## Screening crystals of space group R-3m by mean nearest-neighbour distance

The target is a mean nearest-neighbour distance of 2.2996 Å, with a tolerance of 0.0300 Å. There are 8 crystals of space group R-3m to choose from. Each mean nearest-neighbour distance comes from a PBE calculation in CP2K 2026.2. For every candidate, the mean atomic mass is already available. The list follows.

<table>
<tr><th>candidate</th><th>mean atomic mass (u)</th></tr>
<tr><td>HfNb4C2N3</td><td>61.6</td></tr>
<tr><td>Cs2BrCl</td><td>95.3</td></tr>
<tr><td>Zr3SiO8</td><td>35.8</td></tr>
<tr><td>Ba2IN</td><td>103.9</td></tr>
<tr><td>Nb4Se3</td><td>86.9</td></tr>
<tr><td>TaAl4Co</td><td>58.0</td></tr>
<tr><td>Ti3W</td><td>81.9</td></tr>
<tr><td>AlCuTe2</td><td>86.4</td></tr>
</table>

The choice of candidate relies on earlier results for crystals of space group R-3m. In those results, the mean nearest-neighbour distance is mostly larger where the mean atomic mass is higher.

The first crystal tried is AlCuTe2, with a mean nearest-neighbour distance of 2.8356 Å. This lies above the target. Next is TaAl4Co, whose mean atomic mass is lower, at 58.0 u. Its result is 2.5067 Å. A linear estimate from the last two results points to a mean atomic mass near 40.1 u. The closest remaining candidate is Zr3SiO8 (35.8 u). Its result is 1.9170 Å. The search stops with no crystal found. To fit, a crystal would need a mean atomic mass of at least 35.8 u and at most 58.0 u. This follows from the results of three runs and from the rule used to pick candidates. No remaining candidate has such a mean atomic mass. The nearest value came from TaAl4Co, which has 2.5067 Å.